At which isotropic strain does the band gap of CdS (zinc blende) reach 1.37 eV, within 0.01 eV? Runs with r2SCAN in the unnamed plane-wave code answer this. The choice is limited to 0, +0.5, +1, +1.5, +2, +2.5 and +3 %, since calculations are possible at these settings and at no others.

At 0 %, the first calculation gives 1.54 eV. The search began at the limit of the available settings, and the result there was too high. With only one direction left open, the next run took +0.5 % and returned 1.51 eV. Drawing a straight line through the last two results puts the target near +2.83 %. The run at +3 %, the nearest setting, gives 1.33 eV. A straight line through the last two runs reaches the target at about +2.44 %. The nearest available setting, +2.5 %, gives 1.37 eV. Since the result is within the tolerance, the search ends.

The following table gathers these runs in the order in which they were made.

```
strain (%)  band gap (eV)
0                    1.54
0.5                  1.51
3                    1.33
2.5                  1.37
```